At which biaxial strain in the (001) plane does the mean nearest-neighbour distance of ZrTi3Si4 (Pm) reach 2.5129 Å, within 0.0010 Å? Calculations with r2SCAN in VASP answer this. Runs can only be done at -1, -0.5, 0, +0.5 and +1 %.

A first run at 0 % gives 2.5066 Å. So far the result is too low. It is known that stretching a crystal usually moves its atoms apart. This points to +0.5 % as the next setting, which gives 2.5134 Å. That lies within the tolerance around the target of 2.5129 Å. The search stops here.